Using PBEsol in VASP, we look for the biaxial strain in the (111) plane that brings the maximum atomic spin moment of TiNbCo4 (F-43m) to 0.57 μB, with a tolerance of 0.05 μB. The available settings are limited to 0, +1.2, +2.4 and +3.6 %.

The first run, at 0 %, gives 0.16 μB.

The value from the first run, made at one end of the range of settings, is too low. The remaining candidates all lie on one side of it. Taking +1.2 % next, we get 0.28 μB.

The last two runs, joined by a straight line, put the target at roughly +4.1 %. At +3.6 %, the closest setting to that, the result is 0.72 μB.

From a straight line through the previous two runs, the estimate is about +2.8 %. The next run is at +2.4 %, as near to it as we can get, giving 0.47 μB.

No setting reaches the target. The settings +2.4 % and +3.6 % are neighbours, and the target of 0.57 μB lies between their results, but neither result is within the tolerance. The closer one is +2.4 %, with 0.47 μB. A straight line between the two results would reach the target at about +2.9 %.

To close this part, the table below shows each of the runs in turn, in the order they were made.

\begin{tabular}{lr}
\hline
strain (\%) & max. spin moment of an atom (μB) \\
\hline
0 & 0.16 \\
1.2 & 0.28 \\
3.6 & 0.72 \\
2.4 & 0.47 \\
\hline
\end{tabular}